# Locating the biaxial strain in the (0001) plane at which MgNi2O3 (P-3m1) attains a prescribed maximum zone-centre phonon frequency without LO shift

For MgNi2O3 (P-3m1), the aim is to find the biaxial strain in the (0001) plane at which the maximum zone-centre phonon frequency without LO shift comes to 550 cm⁻¹ within 1 cm⁻¹. Calculations with PBEsol, carried out in VASP, settle the matter. The search is confined to the settings -3, -2, -1 and 0 %, since these are the only ones at which a run can be made.

A first calculation at 0 % yields 531 cm⁻¹. The search began at an end of the available settings, where the result proved too low. With every remaining option on the opposite side, the natural next step was -1 %, and it produced 541 cm⁻¹. A straight line through the last two runs reaches the target at about -1.9 %. The nearest available setting is -2 %, which gives 550 cm⁻¹. This meets the target 550 cm⁻¹ within the tolerance, which concludes the search after three runs.